Our goal here: a minimum direct gap of 3.88 eV for Si3GeO8 (P2/m), within 0.01 eV, by choosing the right strain along [100] under uniaxial stress. All runs are done with rev-vdW-DF2 in VASP 6.6.1. You can pick from -3.6, -2.4, -1.2 and 0 %, and no other settings are possible for the runs.

The first setting is 0 %, which gives 3.74 eV.

The first run used the setting at one end of the range, and its result was too low. That leaves only the settings on one side, so the next run uses −1.2 %, which gives 3.80 eV.

From the last two runs, a linear estimate puts the target at roughly −2.8 %. We run at −2.4 %, as close as we can get, and obtain 3.88 eV.

This value is close enough to the target, and we stop after three runs.